Tuning the density of Sc5Al3N8 (R-3m) by pressure

The aim is to find the pressure at which the density of Sc5Al3N8 (R-3m) reaches 4.325 g/cm³, within 0.010 g/cm³. This is determined by a series of r2SCAN calculations in VASP. Within this study, a crystal can be evaluated at 0, 4, 8 and 12 GPa only.

Starting at 0 GPa, one obtains 4.228 g/cm³. The result up to this point is too low. Given that pressure raises the density, the setting 8 GPa is examined next. It gives 4.368 g/cm³. According to a linear estimate based on the last two runs, the target should be met at about 5.5 GPa. At 4 GPa, the nearest setting that can be used, the result is 4.300 g/cm³. The settings 4 GPa and 8 GPa are neighbours, and the target of 4.325 g/cm³ lies between their results, but neither result is within the tolerance. The closer of the two is 4 GPa, with 4.300 g/cm³. A linear interpolation between them reaches the target at about 5.5 GPa.